### Search among crystals that contain niobium for a target shear modulus

Which of 12 crystals that contain niobium has a shear modulus of 59 GPa, within 5 GPa? We calculate the shear modulus for one candidate at a time, with PET-MAD-S 1.6 in UPET 0.3.1.

The table lists the mean nearest-neighbour distance of each candidate as obtained in earlier calculations.

| candidate | structure | mean nearest-neighbour distance (Å) |
|---|---|---|
| NbCu3S4 | P-43m | 2.3266 |
| Nb6AlSiC4 | P-6m2 | 2.2934 |
| Nb5MoN6 | P-31m | 2.2218 |
| Ti2NbN3 | I4/mmm | 2.1088 |
| TaNb3As2P2 | Pmm2 | 2.5656 |
| ZrTa3Nb2Sn2 | Pmm2 | 2.7335 |
| Hf3TaNb2C6 | P-3m1 | 2.2596 |
| Nb2Ru | I4/mmm | 2.7769 |
| TaNb5P6 | Cm | 2.5386 |
| NbWSi3Ge | Pm | 2.6297 |
| TaNb3Sb2As2 | Cm | 2.6608 |
| NbW3C2N2 | Pmm2 | 2.1825 |

The choice is guided by earlier results for crystals that contain niobium: there, a larger mean nearest-neighbour distance mostly means a lower shear modulus.

The first candidate is TaNb5P6, with a shear modulus of 98 GPa. Since the value is too high, we pick ZrTa3Nb2Sn2, whose mean nearest-neighbour distance is larger at 2.7335 Å. The result is 57 GPa. That matches the target of 59 GPa, so this crystal is the one sought. The search ends after two runs.